Which of 11 crystals of space group P6_3/mmc has a density of 9.40 g/cm³, within 0.30 g/cm³? We calculate the density candidate by candidate with PET-OMAD-S in UPET. Each candidate comes with a known mean atomic mass, as listed here:

```
candidate   mean atomic mass (u)
Ba3ZrRu2O9                  56.6
SiGe                        50.4
AgPbB                      108.6
MgCN2                       16.1
MgGa2P2                     45.1
AlInTe3                    104.9
Na2S                        26.0
TaBeSi                      72.7
K3P                         37.1
Na2CO3                      17.7
Zr3AlC2                     54.1
```

Earlier results for crystals of space group P6_3/mmc show that those with a higher mean atomic mass mostly have a higher density. This guides the choice of the next candidate.

We start with Zr3AlC2. The calculation gives 5.75 g/cm³.

Too low. Next comes AgPbB, with a higher mean atomic mass of 108.6 u. We obtain 9.40 g/cm³.

This crystal matches the target of 9.40 g/cm³, and the search stops after two runs.